The question was at which biaxial strain in the (001) plane the density of CuRh2Sn (Heusler) reaches 10.42 g/cm³, to within 0.02 g/cm³. I've tried to answer it with PBE calculations in GPAW 26.7.0. The set-up only allows runs at 0, +1.2, +2.4 and +3.6 %, so I can't check any intermediate values.

The first run, at +3.6 %, gave 10.38 g/cm³. Because stretching a crystal usually lowers its density, a value that is too low tells you which side of the range to search. I therefore went to +1.2 % and got 10.59 g/cm³.

The runs at +1.2 % and +3.6 % lie on either side of the target. A run at +2.4 %, between the two, gave 10.49 g/cm³. So the search ends without a match. The target, 10.42 g/cm³, falls between the results for the neighbouring settings +2.4 % and +3.6 %, and neither is within the tolerance. The closest result is 10.38 g/cm³, for +3.6 %. On a straight line between the two, the target would be met at about +3.2 %.